## Which of the crystals of space group Immm reaches the wanted maximum zone-centre phonon frequency without LO shift

Among 11 crystals of space group Immm, the one with a maximum zone-centre phonon frequency without LO shift of 251.74 cm⁻¹, within 20.00 cm⁻¹, was sought by calculating one candidate after another with SevenNet-l3i5 in SevenNet.

Known from earlier work, the mean nearest-neighbour distance of each candidate appears in the table below.

| candidate | mean nearest-neighbour distance (Å) |
|---|---|
| Ti2WN3 | 2.12 |
| GaSnCl5 | 2.46 |
| WSi3O8 | 1.82 |
| V2CrN3 | 2.04 |
| GaSnBr5 | 2.64 |
| Ru3WO8 | 1.95 |
| WMo3Si8 | 2.61 |
| Ti2TaN3 | 2.14 |
| GaSnF5 | 1.98 |
| Mg2SnS3 | 2.62 |
| Mg5Zn2O7 | 2.13 |

Among crystals of space group Immm, a larger mean nearest-neighbour distance has mostly gone along with a lower maximum zone-centre phonon frequency without LO shift in earlier results, which served as a guide in this search.

The search begins with Mg5Zn2O7, which gives a maximum zone-centre phonon frequency without LO shift of 575.94 cm⁻¹.

Being too high, the result leads to WMo3Si8, a candidate with a larger mean nearest-neighbour distance of 2.61 Å. Its calculation gives 473.57 cm⁻¹.

Since the result lies above the target, the next candidate has a larger mean nearest-neighbour distance. It is GaSnBr5, at 2.64 Å, and it gives 162.87 cm⁻¹.

Since the result lies below the target, the next candidate has a smaller mean nearest-neighbour distance. It is Mg2SnS3, at 2.62 Å, and it gives 252.07 cm⁻¹.

The value is close enough to 251.74 cm⁻¹ to identify this crystal as the one sought, after four runs.